The biaxial strain in the (0001) plane giving a minimum direct gap of 1.057 eV ± 0.030 eV for Ga4SeS3 (P3m1) is sought. Runs are made with PBE in VASP 6.6.1. Prior to these calculations, all structures had been relaxed with PBE+D3(BJ). The available settings are limited to -0.75, 0, +0.75 and +1.5 %.

The first run is made at +1.5 %. Result: 0.986 eV.

+0.75 % was chosen next, because the first run, made at one end of the range, had given a value that was too low and left settings on only one side. It gave 1.154 eV. No available setting reaches 1.057 eV within the tolerance. The target falls between the results at +0.75 % and +1.5 %, two neighbouring settings. Of these, +1.5 % is closer, with 0.986 eV. A linear estimate between the two results places the target at about +1.18 %.